Which share of Se replaced by Te gives Ta2Se3S (P3m1) a lattice parameter c of 12.49 Å, within 0.05 Å? We answer this with PBE+D3(BJ) calculations in VASP 6.6.1. Here the calculation accepts only a few settings, namely 0, 33.3, 66.7 and 100 %.

We begin at 0 %, which gives 12.13 Å. Our first choice is the setting at one end of the range, and the result is too low. Only one side is left to search. We continue with 66.7 %, which gives 12.68 Å. A linear estimate from the last two runs points to about 44 %. We run at 33.3 %, the closest setting we have, and get 12.46 Å. The result matches 12.49 Å within the tolerance, which ends the search.